## Selecting from gold-doped crystals by substitution energy

The aim is to find, among 12 gold-doped crystals, a crystal whose substitution energy is within 0.200 eV of 1.621 eV. Each candidate is calculated in turn with SevenNet-l3i5 in SevenNet 0.13.0. Values of distance to the site's neighbours for all candidates, taken from earlier calculations, are as follows.

\begin{tabular}{lrrr}
\hline
candidate & crystal structure & defect & mean distance to neighbours (Å) \\
\hline
Pd4Pt2Si3 & Amm2 & Au-doped, cell of 36 atoms & 2.5575 \\
Mg4ZnO5 & R-3m & Au-doped, cell of 40 atoms & 2.3075 \\
PtIr7 & C2/m & Au-doped, cell of 32 atoms & 2.7924 \\
MgSiN2 & R-3m & Au-doped, cell of 28 atoms & 2.2970 \\
OsMo3 & Pm-3n & Au-doped, cell of 32 atoms & 2.8470 \\
Li2AgSn & F-43m & Au-doped, cell of 32 atoms & 2.8293 \\
ZnCu2SiSe4 & I-4 & Au-doped, cell of 32 atoms & 2.5817 \\
Pd2Si & Pnma & Au-doped, cell of 24 atoms & 2.5151 \\
Li2InNi & F-43m & Au-doped, cell of 32 atoms & 2.7080 \\
Al3Pd2 & P-3m1 & Au-doped, cell of 30 atoms & 2.7765 \\
MgGeP2 & I-42d & Au-doped, cell of 40 atoms & 2.4714 \\
LiGa2Pd & Heusler & Au-doped, cell of 32 atoms & 2.7521 \\
\hline
\end{tabular}

For gold-doped crystals, earlier results indicate that the substitution energy is mostly lower where the distance to the site's neighbours is larger. This guides the choice.

1. First, Au-doped Mg4ZnO5 is calculated, giving 4.320 eV.
2. This is too high, so a crystal with a larger distance to the site's neighbours follows: Au-doped ZnCu2SiSe4 (2.5817 Å), which gives 1.613 eV.

This result is within tolerance of the target, so this is the crystal sought.